Target: a lattice parameter a of 6.808 Å for AsI3 (R-3), within 0.020 Å. Setting varied: pressure. Method: rev-vdW-DF2 in VASP. Keep in mind that the calculations are available at 0, 1, 2 and 4 GPa and at no other settings.

Run 1 is at 0 GPa and yields 7.120 Å. The current value is too high, and pressure usually shortens the lattice parameters. This points to 1 GPa as the next setting. The run gives 7.015 Å. The last change helped but fell short. Pushing on to 2 GPa yields 6.934 Å. A linear estimate from the last two runs puts the target near 3.6 GPa. We run at 4 GPa, the closest available setting, and get 6.810 Å. That result is close enough to the target, and the search ends.